The question is which of 16 crystals that contain oxygen has an effective electron mass of 0.54 mₑ, to within 0.04 mₑ. To answer it, we calculate the effective electron mass candidate by candidate, using HSE06 in the unnamed code. From earlier calculations we already know the minimum direct gap of each candidate. Here they are:

```
candidate,structure,minimum direct gap (eV)
SrZn2O3,Cmmm,2.8
BaSr3O4,Pm-3m,3.9
BaNiO2,Cmcm,2.8
Sc2TaN3O,Immm,1.1
Ba2TaGaO6,Fm-3m,5.6
GaAgO2,R-3m,3.4
ScGaO3,R-3c,5.7
Ca2ScBiO6,R-3,4.3
MgBi2O6,C2/m,1.6
Ba2AgSbO6,I4/m,2.2
MgAs2O6,C2/m,4.9
ScAuO2,R-3m,3.0
AlAgO2,R-3m,4.2
BaTiO3,Amm2,4.4
MgSb2O6,C2/m,3.3
LaGaO3,R-3c,5.6
```

To choose well, we use what earlier results show for crystals that contain oxygen, namely that a larger minimum direct gap mostly comes with a larger effective electron mass. We begin with SrZn2O3, and the result is 0.35 mₑ. That is too low, so next we try a crystal with a larger minimum direct gap: ScAuO2, whose minimum direct gap is 3.0 eV. It gives 0.37 mₑ. We are below the target, which points to a larger minimum direct gap. The next candidate is GaAgO2, with a minimum direct gap of 3.4 eV, and it gives 0.36 mₑ. The value for GaAgO2 went the wrong way, even though its minimum direct gap suggested otherwise. So the minimum direct gap is not all that counts, and we continue. Since the result is too low, the next candidate should have a larger minimum direct gap. We take BaSr3O4 (3.9 eV) and get 0.50 mₑ. We have found our crystal, so the search is finished.